Among 14 crystals with the rock-salt structure, I looked for one with an elastic constant C11 of 359.49 GPa, give or take 20.00 GPa. Each candidate was calculated separately with optB86b-vdW in VASP. Here is the mean nearest-neighbour distance for each candidate, taken from earlier calculations:

| candidate | mean nearest-neighbour distance (Å) |
|---|---|
| TaGe | 2.6239 |
| VC | 2.0711 |
| HfN | 2.2578 |
| YBi | 3.1401 |
| CoO | 2.0917 |
| YAs | 2.8953 |
| TaC | 2.2334 |
| AlN | 2.0283 |
| ZnO | 2.1512 |
| YSb | 3.0803 |
| MgO | 2.1106 |
| PbS | 2.9764 |
| YP | 2.8201 |
| ZrGe | 2.7312 |

The earlier results for crystals with the rock-salt structure point to a trend: a larger mean nearest-neighbour distance mostly goes along with a lower elastic constant C11. That's what guides the choice here.

VC comes first, at 676.91 GPa.

That's above the target. Next is ZrGe, whose mean nearest-neighbour distance is larger at 2.7312 Å, and it gives 276.56 GPa.

From the last two results, a linear estimate gives a mean nearest-neighbour distance of about 2.5945 Å. Of the remaining crystals, TaGe is nearest with 2.6239 Å. Its result is 384.92 GPa.

After three runs, I have to report that the search came up empty. The results and the search rule both point to a mean nearest-neighbour distance somewhere between 2.6239 Å and 2.7312 Å, and there's no untried candidate in that interval. TaGe's value of 384.92 GPa was the nearest we got.